There are 13 crystals of space group R3. We need one with a minimum direct gap of 2.70 eV within 0.20 eV. Each candidate is run separately with PBEsol in Quantum ESPRESSO 7.5. The search starts from the known mean atomic mass of each crystal, listed here.

| candidate | mean atomic mass (u) |
|---|---|
| AlGa5N6 | 38 |
| LiAlSn2O6 | 37 |
| Li7TaO6 | 23 |
| Nb2GeO6 | 39 |
| Sc3BiO6 | 44 |
| LiTa2HO6 | 47 |
| Mg2SiGeSe6 | 62 |
| Sc3GaO6 | 30 |
| Nb2SnO6 | 45 |
| Al5BN6 | 19 |
| TiRuBi2O6 | 66 |
| ZnCdGeSnO6 | 47 |
| Nb2PbO6 | 54 |

Earlier results for crystals of space group R3 show that a higher mean atomic mass mostly goes with a smaller minimum direct gap. This guides the choice.

1. First candidate: Mg2SiGeSe6. Its minimum direct gap is 0.48 eV.
2. Too low. We choose Nb2GeO6, with a lower mean atomic mass of 39 u. It gives 2.07 eV.
3. By a straight line through the last two results, the target lies near 30 u in mean atomic mass. Sc3GaO6 is closest at 30 u. It gives 4.43 eV.
4. The last two results, on a straight line, point to a mean atomic mass of about 37 u. LiAlSn2O6 (37 u) is nearest and gives 2.67 eV.

The target was 2.70 eV. This crystal meets it, so the search stops.